Which of these 9 crystals of space group C2/m has a formation energy of -0.8210 eV/atom, give or take 0.0900 eV/atom? One candidate at a time, PBE calculations in VASP 6.6.1 answer that.

Based on earlier calculations, the candidates have the following mean nearest-neighbour distance:

\begin{tabular}{lr}
\hline
candidate & mean nearest-neighbour distance (Å) \\
\hline
In2AuSn2 & 3.003 \\
Hf2VWO8 & 2.002 \\
Li2Cu3F6 & 1.876 \\
FePd3 & 2.686 \\
LaScCu2O4 & 1.938 \\
Sr2ZrAs4C & 2.731 \\
MnPbTe2 & 3.009 \\
Fe3CoNi2 & 2.495 \\
PtMoPb2Cl12 & 2.427 \\
\hline
\end{tabular}

For crystals of space group C2/m, earlier results suggest that a larger mean nearest-neighbour distance usually comes with a higher formation energy, so the choice follows that trend.

For MnPbTe2, the first candidate, the calculation gives -0.2228 eV/atom. That is too high, so a crystal with a smaller mean nearest-neighbour distance comes next: Sr2ZrAs4C, whose mean nearest-neighbour distance is 2.731 Å. It gives -0.1046 eV/atom. Here Sr2ZrAs4C breaks the rule of thumb, moving away from the target, so more than mean nearest-neighbour distance matters. To bring the value down, PtMoPb2Cl12 is next, as its mean nearest-neighbour distance is smaller (2.427 Å). The result is -0.8690 eV/atom. This crystal matches -0.8210 eV/atom within tolerance, which ends the search.